Dependence of the mean nearest-neighbour distance of Bi3SbTe6 (R3m) on biaxial strain in the (0001) plane

At which biaxial strain in the (0001) plane does the mean nearest-neighbour distance of Bi3SbTe6 (R3m) reach 3.0631 Å, within 0.0010 Å? PBE+D3(BJ) calculations in VASP are used to find out. Runs are available only at -2.4, -1.6, -0.8 and 0 %.

At 0 %, the starting point, the result is 3.0837 Å. The current value is too high, and stretching a crystal usually moves its atoms apart. This points to -0.8 % as the next setting. It gives 3.0767 Å. From the last two runs, a straight line places the target at roughly -2.35 %, so the nearest available setting, -2.4 %, is run next and gives 3.0628 Å. This meets the target of 3.0631 Å within the allowed deviation. No further runs are needed.

The complete set of runs, in the order they were made, appears in the table below.

| strain (%) | mean nearest-neighbour distance (Å) |
|---|---|
| 0 | 3.0837 |
| -0.8 | 3.0767 |
| -2.4 | 3.0628 |